Finding the strain along [111] under uniaxial stress at which KLaNbRuO6 (F-43m) reaches a given density

The question is this. At which strain along [111] under uniaxial stress does the density of KLaNbRuO6 (F-43m) reach 6.36 g/cm³, within 0.01 g/cm³? Calculations with PBEsol in VASP 6.6.1 will answer it. Runs are possible at -3, -1.5, 0, +1.5 and +3 %, and at no other setting.

The first run, at 0 %, gives 6.34 g/cm³. So far the result is too low. It is known that stretching a crystal usually lowers its density. The search therefore moves to -1.5 %. The value there is 6.36 g/cm³. This is within the tolerance. No further run is needed.